At which pressure does the volume per atom of ScInN2 (I4_1/amd) come to 11.897 Å³, within 0.040 Å³? Calculations with PBEsol in Quantum ESPRESSO 7.5 answer this. Runs are available only at the following settings: 0, 5, 10 and 15 GPa.

At 15 GPa, the starting point, the result is 11.131 Å³. Going to 10 GPa is the natural next step, because the value is too low and pressure lowers the volume per atom. The run at 10 GPa gives 11.360 Å³. Drawing a straight line through the last two results puts the target near -1.7 GPa. The closest setting on offer is 0 GPa, and it gives 11.901 Å³. That falls within the tolerance, which completes the search in three runs.